### Screening crystals that contain gallium for a desired minimum direct gap

Among 11 crystals that contain gallium, a crystal is sought whose minimum direct gap is 0.508 eV, within 0.100 eV. Each candidate is calculated in turn with r2SCAN, using GPAW 26.7.0. The crystal structures had been relaxed beforehand with a different method, PBEsol. The mean atomic mass is already known for each candidate and is listed below.

```
candidate	mean atomic mass (u)
AlGaS3 (C2/m)	38.6
Al2GaSb2As (I-4m2)	73.7
Ga3SbAs2 (I-4m2)	80.1
VGaO4 (P-42_1m)	30.8
ScGaB2N4 (P-42m)	24.0
AlGa2InO6 (P-3m1)	37.7
Al2Ga3InSb6 (P3m1)	92.4
Ga5In3P8 (Pm)	58.8
Al5GaSb6 (P3m1)	77.9
Ga4SbAs3 (P-43m)	78.2
Al2GaAs3 (Cc)	58.1
```

Within crystals that contain gallium, earlier data show that crystals with a higher mean atomic mass mostly have a smaller minimum direct gap. This is used to direct the search.

1. First, VGaO4 is calculated, giving 1.150 eV.
2. The result exceeds the target, so the search turns to a higher mean atomic mass. With AlGaS3, whose mean atomic mass is 38.6 u, the value is 1.251 eV.
3. Against the rule of thumb, AlGaS3 lies further from the target. Other factors besides the mean atomic mass evidently play a part, and the search goes on. Since the result is too high, Al2GaAs3 is chosen next for its higher mean atomic mass of 58.1 u. The result is 2.057 eV.
4. With Al2GaAs3, the value moved the wrong way, despite the guide. The mean atomic mass does not account for everything, and further candidates are calculated. Since the result is too high, Al2Ga3InSb6 is chosen next for its higher mean atomic mass of 92.4 u. The result is 0.335 eV.
5. Since the result is too low, Ga3SbAs2 is chosen next for its lower mean atomic mass of 80.1 u. The result is 0.542 eV.

This crystal fulfils the requirement. No further candidates are examined.